At which pressure does the change in volume per atom of Mg2Sn (antifluorite) come to -5.8 %, within 0.4 %? This question is addressed by PBE+D3(BJ) calculations performed with Quantum ESPRESSO 7.5. The settings considered here are limited to 1.5, 3, 4.5 and 6 GPa.

A first run is performed at 1.5 GPa and gives -3.1 %. With the extreme setting yielding an excessive value in the first run, the remaining candidates all lie on a single side. The subsequent calculation at 4.5 GPa returns -8.1 %.

A linear estimate based on the last two runs places the target near 3.1 GPa. The closest setting available is 3 GPa, which yields -5.8 %. Agreement with -5.8 % is thus achieved within the tolerance, concluding the search after three runs.